The density of Mg2TeS (P4/mmm) was to be brought to 4.4 g/cm³, within 0.1 g/cm³, by choosing the pressure. Each run used PBEsol in VASP. Runs were possible only at 0, 2, 4 and 8 GPa.

At 0 GPa, the first run gave 4.0 g/cm³. It is known that pressure raises the density. Because the current value was too low, 4 GPa was chosen next. It gave 4.2 g/cm³. The last two results, joined by a straight line, pointed to about 8.0 GPa. The nearest setting was 8 GPa, which gave 4.4 g/cm³. The result fell inside the tolerance, so no further runs were made. The search took three runs.